**Search over biaxial strain in the (010) plane for a prescribed volume per atom of WMo3S8 (Imm2)**

Objective: find the biaxial strain in the (010) plane at which the volume per atom of WMo3S8 (Imm2) reaches 17.31 Å³ within 0.08 Å³. Each run is a PET-OMat-S+D3(BJ) calculation in UPET. Runs are available only at the following settings: -1.5, 0, +1.5 and +3 %.

First run: setting 0 %, result 17.53 Å³. As stretching a crystal usually gives it more volume, a value that is too high indicates on which side to continue. The next run uses -1.5 % and yields 17.11 Å³. Since the target of 17.31 Å³ lies between the results for the adjacent settings -1.5 % and 0 %, and neither is within the tolerance, the search stops here. Best result: -1.5 %, with 17.11 Å³. The straight line joining both results crosses the target at roughly -0.8 %.